We ask at which strain along [100] under uniaxial stress the minimum direct gap of Sr2In2O5 (Ima2) reaches 1.420 eV, within 0.004 eV, and answer this with calculations using r2SCAN in VASP. We restrict the runs to -0.8, 0, +0.8 and +1.6 %, and no intermediate settings are computed.

A first run at 0 % returns 1.451 eV. We need a second point to find the direction, as the result is too high. At +0.8 %, the calculation yields 1.423 eV. With this result inside the tolerance, the search concludes.